## Among crystals that contain selenium, a crystal with a given Debye temperature

One at a time, 12 crystals that contain selenium are calculated with PBEsol in the unnamed plane-wave code until one shows a Debye temperature of 233.24 K, within 7.00 K. For every candidate the mean atomic mass is already known, as listed below.

| candidate | structure | mean atomic mass (u) |
|---|---|---|
| CdHg2Se2S | Cmc2_1 | 117.3 |
| HgSn5Se6 | C2/m | 105.7 |
| Zn5Se2S3 | I-4m2 | 58.1 |
| ZnAlPSe | R3m | 50.6 |
| Zn2CdTe2Se | Cm | 96.2 |
| Al2Cu2SeS3 | C2 | 44.5 |
| AlInSe2 | C2/c | 74.9 |
| Li2In2SeS3 | C2 | 52.3 |
| Sn4Te3Se | R3m | 117.1 |
| Zn3Te2Se | Imm2 | 88.4 |
| Sn3PbSeS3 | Imma | 92.3 |
| Ag2HgGeSe2S2 | Fmm2 | 88.9 |

Among crystals that contain selenium, a higher mean atomic mass has mostly gone with a lower Debye temperature in earlier results, and this guides the search.

For Zn5Se2S3, the first candidate, the result is 317.37 K.

Too high a result calls for a higher mean atomic mass, and Zn3Te2Se, with 88.4 u, gives 238.46 K.

Since this is within the tolerance of the target value, this crystal is the one that was looked for, found after two runs.